At which shear strain between [001] and [100] does the mean nearest-neighbour distance of ZrO2 (P4_2/nmc) reach 2.070 Å, within 0.001 Å? I answer this question with calculations using PET-OMat-S in UPET. Calculations are available only at the following settings: 0, +1.5, +3 and +4.5 %.

The run at 0 %, with which I began, gives 2.078 Å.

I began at one end of the range of settings, and the result there was too high. All remaining candidates lie on the opposite side, so the second run uses +3 %. It gives 2.072 Å.

A straight line through the last two runs reaches the target at about +4.0 %. The nearest available setting is +4.5 %, and there I obtain 2.069 Å.

The result falls within the tolerance, and three runs were enough to reach it.